Calculations with PBE in VASP are made one candidate at a time, to find which of 13 films with (010) faces that contain selenium has an ionisation energy of 4.92 eV, within 0.05 eV.

Previous calculations supply the mean nearest-neighbour distance for all of the candidates, collected here.

```
candidate         crystal structure                    film  mean nearest-neighbour distance (Å)
LaSeBr(010)                    Pnma                   6.8 Å                                2.933
Ge2Sn2Te3Se(010)                 Cm                   4.3 Å                                2.768
Sb4Te3Se3(010)                 C2/m                   4.2 Å                                2.666
Si2SeC2O7(010)                    –  8 Å, Se at the surface                                1.472
Cd3TeSeS(010)                    Cm                   8.8 Å                                2.595
Pb3TeSe2(010)                  C2/m                  20.2 Å                                3.030
BeCd2Se2S(010)                 Imm2                  18.4 Å                                2.352
BiSb3Te5Se(010)                  Cm                   8.5 Å                                2.788
InCuSeS(010)                     Cc                  12.2 Å                                2.373
AlAgSeS(010)                     Cc                   4.2 Å                                2.342
Hg3TeSe2(010)                  Imm2                  13.6 Å                                2.683
TlAgSe(010)                    Pnma                   7.0 Å                                2.729
Sn2Sb2Se5(010)                   Cm                   5.9 Å                                2.656
```

Earlier results for films with (010) faces that contain selenium show that those with a larger mean nearest-neighbour distance mostly have a lower ionisation energy, which helps guide the choice. First up is Sb4Te3Se3(010), with a result of 5.13 eV. Too high, then. Next is BiSb3Te5Se(010), whose mean nearest-neighbour distance of 2.788 Å is larger, and it yields 4.93 eV. That matches the target of 4.92 eV, so this crystal is the one sought.